We look for the share of Mo replaced by Nb at which MoS2 (P6_3/mmc) has a density of states near the Fermi level of 0.30 states/eV per atom (to within 0.02 states/eV per atom), using rVV10 in the unnamed code. Runs can be performed at 25, 50, 75 and 100 %, but not at any intermediate setting.

A first run at 75 % gives 0.64 states/eV per atom.

Too high so far. To see which way to move, we add a run at 100 %, giving 0.72 states/eV per atom.

The result went the wrong way, so the next run is at 50 %. It gives 0.56 states/eV per atom.

Going further in the same direction, to 25 %, yields 0.31 states/eV per atom.

The result falls within the tolerance, and no further runs are needed.